# Picking a crystal with a set density from crystals of space group C222_1

Which of these 12 crystals of space group C222_1 has a density of 2.2 g/cm³, give or take 0.1 g/cm³? One candidate at a time, MACE-MPA-0 calculations in MACE 0.3.16 answer that.

For all candidates, the mean atomic mass is known beforehand:

```
candidate  mean atomic mass (u)
GaPO4                     27.45
Ga2InP3                   57.86
SrMnO3                    38.11
GaIn2Sb3                 110.77
SiO2                      20.03
GaIn2As3                  87.35
GaIn2P3                   65.38
GeSn3C2                   75.46
Y3TaO7                    50.88
AlGa2P3                   43.23
AlGaBP3                   33.41
Ga3AsP2                   57.67
```

Earlier results for crystals of space group C222_1 show that those with a higher mean atomic mass mostly have a higher density, which helps guide the choice.

Starting with AlGa2P3, the result is 3.4 g/cm³. Too high. Moving to a lower mean atomic mass, the next candidate is SiO2 at 20.03 u, giving 2.1 g/cm³. Close enough: this is the crystal that was wanted.